Finding the strain along [1-100] under uniaxial stress that gives WMoSe2S2 (P-6m2) a chosen band gap

Our target is a band gap of 0.973 eV for WMoSe2S2 (P-6m2), within 0.010 eV. We vary the strain along [1-100] under uniaxial stress and calculate each setting with r2SCAN+D3(BJ)-ATM in the unnamed code. Here the calculation accepts only a few settings, namely -0.75, 0, +0.75 and +1.5 %.

We begin at 0 %, which gives 0.913 eV. We fall short of the target, but one point does not tell us which way to move. A second run at +1.5 % gives 0.785 eV. If we draw a straight line through the last two results, it hits the target near -0.70 %. At -0.75 %, the nearest setting, we obtain 0.980 eV. The result matches 0.973 eV within the tolerance, which ends the search.